At what share of In replaced by Sc does InCuO2 (R-3m) reach a volume per atom of 13.51 Å³, within 0.06 Å³? To find out, I run calculations with r2SCAN in the unnamed plane-wave code. For reference, the settings that can be run are 0, 33.3, 66.7 and 100 %. Values in between cannot be computed directly.

The first run, at 0 %, gives 13.67 Å³. The starting point was the extreme setting, and the value it produced was too high. Because no setting lies further out, the remaining candidates are all on one side. Running 66.7 % gives 13.06 Å³. With the target between the runs at 0 % and 66.7 %, the next one is at 33.3 %, giving 13.39 Å³. Result: no suitable setting. 0 % and 33.3 % are adjacent, and the target of 13.51 Å³ falls between their values, though neither is within the tolerance. Of the two, 33.3 % is closer, giving 13.39 Å³. Linear interpolation suggests the target would be met at about 19 %.